Search over biaxial strain in the (001) plane for a chosen density of Al4SbAs2P (Pmm2)

The question is which biaxial strain in the (001) plane brings the density of Al4SbAs2P (Pmm2) to 3.46 g/cm³, within 0.01 g/cm³. Each run uses PET-OMat-S in UPET. Available settings for runs: 0, +1, +2 and +3 %, and none in between.

At +2 %, the result is 3.43 g/cm³. The current value is too low. As stretching a crystal usually lowers its density, the search steps to 0 % and obtains 3.51 g/cm³. The last two runs, joined by a straight line, point to about +1.3 %. +1 % is the closest available and gives 3.47 g/cm³. That is close enough to 3.46 g/cm³, within tolerance, so no further run is made.

The table below lists each run in the order it was made.

```
strain (%)  density (g/cm³)
2                      3.43
0                      3.51
1                      3.47
```